My goal was a maximum atomic spin moment of 3.04 μB for MnCoNi6 (P4/mmm), within 0.01 μB, by adjusting the biaxial strain in the (001) plane. I did the calculations in SIESTA at the AM05 level. All structures had been relaxed with PBEsol first, and I used them as they were. Runs are possible only at -1.6, -0.8, 0, +0.8 and +1.6 %.

I began with 0 %, which gave 3.06 μB. The value was above the target. Since a single run doesn't show the direction, I made a second one at +0.8 %, which gave 3.08 μB. The last two runs, joined by a straight line, point to about −0.80 %. I went with −0.8 %, the closest I could do, which gave 3.04 μB. This is close enough to 3.04 μB, and the search ended with that run.